**Finding the right thickness of a film with (010) faces for a chosen mean nearest-neighbour distance in FeS2 (Pnnm)**

At which thickness of a film with (010) faces does the mean nearest-neighbour distance of FeS2 (Pnnm) reach 2.1455 Å, within 0.0009 Å? Calculations with PET-OMAD-S in UPET can answer this. Runs were possible at a fixed set of settings only. These were 5.4, 8.1, 10.8 and 13.5 Å.

A first calculation at 5.4 Å gives 2.1425 Å.

A value that is too low at an end of the range leaves just one direction to go. So the search moves to 10.8 Å. This run gives 2.1531 Å.

One result is above the target and the other below, at 5.4 Å and 10.8 Å. A run at 8.1 Å, in between, gives 2.1451 Å.

This is close enough to the target of 2.1455 Å. The search stops after three runs.